The question is which of 9 crystals of three elements has a transverse speed of sound of 1.4 km/s, within 0.1 km/s. I calculate the transverse speed of sound for one candidate at a time with PET-OMAD-S in UPET 0.3.1. Known values of the volume per atom, from earlier calculations, for each candidate:

| candidate | volume per atom (Å³) |
|---|---|
| Y3ZnAg2 (P-3m1) | 22.62 |
| NaSrAs (half-Heusler) | 30.42 |
| TlAgSe2 (I-42d) | 28.38 |
| ZrGeO4 (I-4m2) | 12.41 |
| AlCuAg (C2/m) | 14.34 |
| NaTlO2 (R-3m) | 13.53 |
| SrCuO2 (P4/mmm) | 12.93 |
| GaBN2 (P3m1) | 8.58 |
| Ta3NbC4 (Pm-3m) | 10.96 |

I guide the choice by a trend seen in earlier results for crystals of three elements: those with a larger volume per atom mostly have a lower transverse speed of sound.

For the first candidate, SrCuO2, the result is 3.3 km/s. With the result above the target, I go to a larger volume per atom and calculate TlAgSe2 (28.38 Å³). It gives 1.4 km/s. That matches the target of 1.4 km/s within the tolerance, and I stop after two runs.